**Searching crystals that contain indium for a chosen mean nearest-neighbour distance**

Among 13 crystals that contain indium, one was sought with a mean nearest-neighbour distance of 2.6423 Å, within 0.0500 Å. The r2SCAN calculations, run in the unnamed code, took one candidate at a time. The known mean atomic mass of the candidates is shown in the following table.

| candidate | structure | mean atomic mass (u) |
|---|---|---|
| Ga2InP3 | I-4m2 | 57.86 |
| InAuO | P-42m | 109.26 |
| Ga7InSb8 | F-43m | 98.56 |
| LiIn2Sn | Heusler | 88.82 |
| TaNb2In | P2/m | 120.40 |
| InAgAu2 | F-43m | 154.16 |
| In2Cu3Ag | P3m1 | 88.02 |
| Al2GaInO6 | P-6m2 | 33.45 |
| La6MgIn | Cm | 121.57 |
| InCuAg2 | I-4m2 | 98.53 |
| AlIn2P2N | P3m1 | 55.43 |
| Sc2Zn2GaInO8 | Cm | 38.09 |
| Ga3InO6 | R32 | 42.00 |

For crystals that contain indium, earlier results suggested that a higher mean atomic mass usually meant a larger mean nearest-neighbour distance, so the search followed that lead.

The search began with Ga3InO6, which gave 1.9516 Å.

The result fell short, so a crystal with a higher mean atomic mass came next. InCuAg2, at 98.53 u, gave 2.8625 Å.

The last two points, on a straight line, placed the target at a mean atomic mass of about 84.86 u. Among those left, In2Cu3Ag with 88.02 u came closest. Its result was 2.6475 Å.

That was close enough to 2.6423 Å, so this crystal was the one the search had been looking for. It took three runs.